**Adjustment of biaxial strain in the (0001) plane to a target mean nearest-neighbour distance in Sn2TeSeS2 (P3m1)**

The target is a mean nearest-neighbour distance of 2.7190 Å for Sn2TeSeS2 (P3m1), with a tolerance of 0.0010 Å. The biaxial strain in the (0001) plane is varied between runs, each calculated with PBE+D3(BJ) in VASP 6.6.1. At settings other than -0.75, 0, +0.75 and +1.5 %, no runs could be done.

A first run is made at 0 %. It gives 2.7047 Å.

It is known that stretching a crystal usually moves its atoms apart. With the current value too low, the search therefore moves to +1.5 %, where the result is 2.7191 Å.

This lies within the tolerance, and the search ends after two runs.